## Finding the strain along [001] under uniaxial stress for a set mean nearest-neighbour distance in LuGa5Co (P4/mmm)

This entry finds the strain along [001] under uniaxial stress at which the mean nearest-neighbour distance of LuGa5Co (P4/mmm) reaches 2.5614 Å, within 0.0005 Å. Calculations with r2SCAN in the unnamed plane-wave code supply each value. Runs are possible at -3, -2, -1 and 0 % only.

At 0 %, the first calculation gives 2.5714 Å. The value so far is too high. Since stretching a crystal usually moves its atoms apart, the search moves to -2 %, which gives 2.5643 Å.

A straight line through the two latest results meets the target near -2.8 %. The closest available setting is -3 %, which gives 2.5614 Å. With this result inside the tolerance, the search concludes after three runs.